At what biaxial strain in its plane does the mean nearest-neighbour distance of BiSbTeSe2 (single layer) come to 2.9180 Å, within 0.0008 Å? Calculations with PET-OMat-S+D3(BJ) in UPET answer this. The available settings are limited to 0, +0.75, +1.5 and +2.25 %.

The first calculation is done at 0 %. It comes out at 2.9023 Å.

Our current value is too low, and stretching a crystal usually moves its atoms apart. The search therefore moves to +1.5 %, which gives 2.9130 Å.

The last two runs, joined by a straight line, put the target at roughly +2.20 %. At +2.25 %, the closest setting to that, the result is 2.9184 Å.

This lies within the tolerance around the target of 2.9180 Å, and the search stops after three runs.